We searched for the thickness of a film with (100) faces that brought the mean nearest-neighbour distance of WMo5 (C2/m) to 2.44 Å, within 0.01 Å, using PBEsol calculations performed with VASP. The grid of settings comprised 3.8, 7.7, 11.5 and 15.4 Å only.

The initial setting was 15.4 Å, giving 2.62 Å.
The starting run was made at the end of the available range, and its value was too high. Only settings on one side were left, and 11.5 Å was tried next. It gave 2.61 Å.
The last step had moved in the right direction but not far enough, so the next run was made further on, at 7.7 Å. It gave 2.57 Å.
Since the previous step was in the correct direction but too small, a run at 3.8 Å, further along, was carried out. It yielded 2.44 Å.
With this result inside the tolerance, the search ended.